**Finding the share of Al replaced by Ga that gives Al5InAs5P (Cm) a desired band gap**

Using SIESTA 5.4.2 with WC, we looked for the share of Al replaced by Ga at which Al5InAs5P (Cm) attains a band gap of 0.48 eV, accepting results within 0.05 eV. Runs are available at 0, 40, 60, 80 and 100 % and at no other settings.

Our first calculation was done at 60 %. It yields 0.59 eV. Since the result is too high and one run alone does not show the direction, a second run followed at 40 %. It yields 0.95 eV. This was a step in the wrong direction. Going to the other side instead, at 80 %, gives 0.46 eV. The result falls within the tolerance, so this setting is the one we keep.